**Finding the strain along [001] under uniaxial stress that gives ZrHf5CN5 (Cm) its wanted volume per atom**

Which strain along [001] under uniaxial stress gives ZrHf5CN5 (Cm) a volume per atom of 11.733 Å³, within 0.007 Å³, is the question here, and calculations with r2SCAN in the unnamed code settle it. Runs are available at -2.4, -1.6, -0.8 and 0 % and at no other settings.

The search starts at −2.4 %, where the result is 11.689 Å³. The current result is too low, and stretching a crystal usually gives it more volume. The next run therefore uses −0.8 % and yields 11.784 Å³. The linear estimate from the last two runs points to about −1.66 %. We run the nearest available setting, −1.6 %, and obtain 11.737 Å³. This is within the tolerance of the target value, so the search ends.

The next table sets out each of these runs in the order in which they were performed.

```
strain (%)  volume per atom (Å³)
−2.4                      11.689
−0.8                      11.784
−1.6                      11.737
```